Which thickness of a hydrogen-capped film with (110) faces puts the minimum direct gap of Si (diamond) at 1.4 eV, within 0.1 eV? Calculations with PBEsol in Quantum ESPRESSO 7.5 settle it. Runs are only available at 3.8, 5.8, 7.7 and 9.6 Å.

A first run at 3.8 Å gives 2.1 eV. The value from the first run, at the edge of the available settings, is too high. That leaves one direction only, and 7.7 Å gives 1.1 eV.

The target lies between the results at 3.8 Å and 7.7 Å, so next is 5.8 Å: 1.4 eV. That is within the tolerance, so the search stops here.